Target: a Debye temperature of 471 K, within 10 K, from a pool of 13 crystals of three elements. Each run covers one candidate, using r2SCAN in VASP 6.6.1. For each candidate, the volume per atom from earlier calculations is as follows.

\begin{tabular}{lrr}
\hline
candidate & structure & volume per atom (Å³) \\
\hline
Cd2TeS & P4/mmm & 24.50 \\
In4As3N & P-43m & 24.72 \\
Y2PN & P4/mmm & 19.03 \\
BaAlPb & P-6m2 & 33.80 \\
Ag3AsSe4 & Pmn2\_1 & 25.28 \\
MgNi2Sn & Heusler & 14.25 \\
PtSnO4 & P2/m & 11.56 \\
Cd2SeS & R-3m & 21.72 \\
CsPbI3 & P4/mbm & 49.49 \\
Ga4AsP3 & Pm & 20.82 \\
Mg2TeS & Cm & 27.58 \\
AlAgS2 & P3m1 & 18.29 \\
Sr3BiN & Pm-3m & 28.61 \\
\hline
\end{tabular}

Among crystals of three elements, a larger volume per atom has mostly gone with a lower Debye temperature in earlier results, and the search uses this as a guide. A first run on Sr3BiN yields 286 K. With the result too low, we turn to MgNi2Sn, which has a smaller volume per atom (14.25 Å³). Result: 369 K. Since the result falls short, the next pick has a smaller volume per atom: PtSnO4 at 11.56 Å³, yielding 469 K. Here the search ends, since this is the crystal that was looked for.